The aim is to find, among 14 crystals of space group P-6m2, one with a mean nearest-neighbour distance of 3.0563 Å, within 0.0400 Å. Candidates are calculated one after another with PET-OMat-S in UPET. The candidates and their known mean atomic masses are as follows.

| candidate | mean atomic mass (u) |
|---|---|
| MgTiIn2N4 | 45 |
| InAlN2 | 42 |
| RbTl6Au4 | 191 |
| NiPd2RuGe2 | 86 |
| AlCu12Sn3 | 72 |
| Ni2Ir2SiGe | 100 |
| TaNi6Si4 | 59 |
| TaNb2P3 | 77 |
| Rb6AsP | 77 |
| HfTaNb2N4 | 75 |
| Ti2PI | 63 |
| TaMoN2 | 76 |
| TaNb4N5 | 62 |
| TaAlW | 131 |

Earlier results for crystals of space group P-6m2 show that those with a higher mean atomic mass mostly have a larger mean nearest-neighbour distance. This guides the choice of the next candidate.

1. For a start, TaNb4N5 is taken. Its mean nearest-neighbour distance is 2.2387 Å.
2. That is too low, so the next candidate has a higher mean atomic mass: TaAlW, with 131 u. It gives 2.6977 Å.
3. A straight line through the last two results puts the target at a mean atomic mass of about 185 u. Of the remaining candidates, RbTl6Au4 comes nearest, with 191 u, and gives 3.0457 Å.

That matches the target of 3.0563 Å, so this is the crystal sought. The search stops here.